Finding the share of La replaced by Y that gives LaS (rock salt) a chosen density of states near the Fermi level

Here the density of states near the Fermi level of LaS (rock salt) should come out at 0.482 states/eV per atom, within 0.005 states/eV per atom. The unknown is the share of La replaced by Y. We search for it with revTPSS runs in VASP. The geometries come from an earlier relaxation with PBE. Only a fixed set of settings is allowed: 0, 33.3, 66.7 and 100 %.

To begin, we take 33.3 %. This yields 0.507 states/eV per atom. That is too high. A second point is needed to see the trend. At 66.7 % the value is 0.480 states/eV per atom. That is close enough to 0.482 states/eV per atom. The search stops after two runs.